I look among 11 crystals of three elements for one with a bulk modulus of 38.71 GPa, to within 6.00 GPa. Each candidate is calculated in turn with PET-OMat-S+D3(BJ) in UPET. Earlier calculations give the following mean nearest-neighbour distance for the candidates:

| candidate | mean nearest-neighbour distance (Å) |
|---|---|
| Cd4Te3S (Pmm2) | 2.69 |
| CaCdI4 (C2/m) | 3.04 |
| AlBN2 (P3m1) | 1.64 |
| PtSn2S6 (P-3m1) | 2.52 |
| SiGe5P8 (Cc) | 2.30 |
| Si3PbC4 (P3m1) | 1.91 |
| CdPbI4 (P3m1) | 3.12 |
| MoTeSe (P-6m2) | 2.62 |
| GeSn5C4 (I-4) | 2.24 |
| FeSeS (P2/m) | 2.27 |
| TaAsBr8 (P2/m) | 2.52 |

I go by a trend from earlier results for crystals of three elements: the ones with a larger mean nearest-neighbour distance mostly have a lower bulk modulus. For AlBN2, the first candidate, the bulk modulus is 250.83 GPa. Above target, so I go to Cd4Te3S, with a larger mean nearest-neighbour distance of 2.69 Å, and get 42.98 GPa. This crystal meets the target of 38.71 GPa, and the search is over.